For PtSnS4 (P-3m1), we search for the biaxial strain in the (0001) plane that yields a band gap of 1.054 eV within 0.010 eV, running G0W0@PBE calculations in VASP 6.6.1. All calculations start from structures that PBE+D3(BJ) had already relaxed. Only the settings 0, +0.75, +1.5 and +2.25 % enter the calculations, so the answer must come from among them.

At 0 %, the first calculation yields 1.142 eV. With the first run at the edge of the range and its value too high, every remaining candidate lies on one side. The search turns to +1.5 % and obtains 0.957 eV. The linear estimate from the last two runs points to about +0.71 %. We run the nearest available setting, +0.75 %, and obtain 1.050 eV. This is within the tolerance of the target value, so the search ends.